For Si3Ge (P-4m2), the biaxial strain in the (100) plane is varied until the maximum zone-centre phonon frequency without LO shift is 466.82 cm⁻¹ within 1.00 cm⁻¹. All runs use PBEsol in VASP 6.6.1. The available settings are limited to 0, +1.2, +2.4 and +3.6 %.

At 0 % the result is 486.82 cm⁻¹.

Run one, at the limit of the range, gave too high a value, which leaves the settings on one side. Of these, +2.4 % is next and yields 473.39 cm⁻¹.

A straight line through the last two runs reaches the target at about +3.6 %. The nearest available setting, +3.6 %, gives 466.77 cm⁻¹.

That is close enough to the target, so the search stops here.

Each run described above appears in the following table, in chronological order.

```
strain (%)  max. phonon at Γ, no LO shift (cm⁻¹)
0                                         486.82
2.4                                       473.39
3.6                                       466.77
```